**Picking a crystal from crystals of two elements by its band gap**

Goal: find which of 10 crystals of two elements comes to a band gap of 4.8 eV, within 0.2 eV. I ran PBEsol+SOC in GPAW 26.7.0, one candidate after another. I used structures that had already been relaxed with PBEsol.

This table gives the mean atomic mass of each candidate, known before the search.

| candidate | structure | mean atomic mass (u) |
|---|---|---|
| MgS | rock salt | 28 |
| LaPd2 | P6/mmm | 117 |
| CaF2 | fluorite | 26 |
| NbP2 | C2/m | 52 |
| SrIr2 | cubic Laves | 157 |
| ZnS | P6_3/mmc | 49 |
| RbF | rock salt | 52 |
| MgO | rock salt | 20 |
| MgSe | rock salt | 52 |
| GeS | R3m | 52 |

The choice follows a trend seen earlier among crystals of two elements, where a higher mean atomic mass mostly goes with a smaller band gap.

1. The first candidate is ZnS, and its band gap comes out as 1.1 eV.
2. To bring the value up I chose MgO, with a lower mean atomic mass (20 u). It gives 4.7 eV.

This crystal is the match, and the search is finished after two runs.